### Picking a crystal by ionisation energy from films that contain oxygen

I look among 12 films that contain oxygen for one with an ionisation energy of 6.217 eV, to within 0.200 eV. Each candidate is calculated in turn with PBE in the unnamed code.

For each candidate the mean nearest-neighbour distance is already known from earlier calculations, as follows.

| candidate | crystal structure | film | mean nearest-neighbour distance (Å) |
|---|---|---|---|
| AlGaO3(11-20) | R-3 | 7.4 Å | 1.856 |
| NaNbO3(10-11) | – | 9 Å, O at the surface | 1.966 |
| HfTiO4(001) | P2/c | 7.6 Å | 1.914 |
| LuGaO3(11-20) | R3c | 10.8 Å | 1.950 |
| Ca2PbO4(010) | Pbam | 19.8 Å | 2.236 |
| GeSnO4(010) | Cmmm | 10.0 Å | 1.956 |
| Rb2SnO2(100) | P2_12_12_1 | 11.8 Å | 2.375 |
| AgReO4(001) | I4_1/a | 5.8 Å | 1.867 |
| Zr2SO3(010) | – | 10 Å, S at the surface | 2.183 |
| BaSr2CaO4(11-20) | – | 8 Å, Ca at the surface | 2.356 |
| In2CO(11-20) | R3m | 3.7 Å | 2.114 |
| In2O3(0001) | R-3c | 14.8 Å | 2.118 |

I go by a trend from earlier results for films that contain oxygen: the ones with a larger mean nearest-neighbour distance mostly have a lower ionisation energy. I begin with BaSr2CaO4(11-20) and get 3.398 eV. Since the value is too low, I pick NaNbO3(10-11), whose mean nearest-neighbour distance is smaller at 1.966 Å. Result: 6.407 eV. It matches 6.217 eV within the tolerance, so this is the crystal I wanted.